This section determines the pressure that brings the density of CsBiF4 (R-3m) to 5.8 g/cm³ within 0.1 g/cm³. The calculations use r2SCAN in VASP 6.6.1. Our calculations admit no settings other than 0, 1.5, 3 and 6 GPa.

We start the search at 3 GPa, which gives 6.2 g/cm³. So far the value is too high. Given that pressure raises the density, the search turns to 0 GPa, where the calculation yields 5.8 g/cm³. This meets the target 5.8 g/cm³ within the tolerance and ends the search after two runs.